The question was at which pressure the lattice parameter a of Rb2Sn2H5Br (P4/mmm) reaches 4.5533 Å, to within 0.0090 Å. I've tried to answer it with PBE calculations in CP2K 2026.2. Bear in mind that the only settings available for runs are 0, 1, 2, 3 and 4 GPa.

A first calculation at 3 GPa came out at 4.4172 Å.

Because pressure usually shortens the lattice parameters, a value that is too low tells you which side of the range to search. I therefore went to 1 GPa and got 4.5053 Å.

Fitting a straight line to the last two runs points to about −0.1 GPa. The run at 0 GPa, as close to that as the settings allow, gave 4.5539 Å.

That falls within the tolerance, so no further runs were needed.

Below is a summary of each run mentioned above, kept in the order I ran them.

```
pressure (GPa)   a (Å)
3               4.4172
1               4.5053
0               4.5539
```